At which strain along [0001] under uniaxial stress does Si2GeC (P3m1) reach a minimum optical phonon frequency of 112 cm⁻¹, within 1 cm⁻¹? We answer this with r2SCAN calculations in VASP 6.6.1. Only the settings -3.6, -2.4, -1.2 and 0 % are available for runs.

We start at 0 % and obtain 118 cm⁻¹. Since the opening run used a limiting setting and its value was too high, only one side is left to try. Running -1.2 % next gives 112 cm⁻¹. Since this falls within the tolerance, no further run is needed.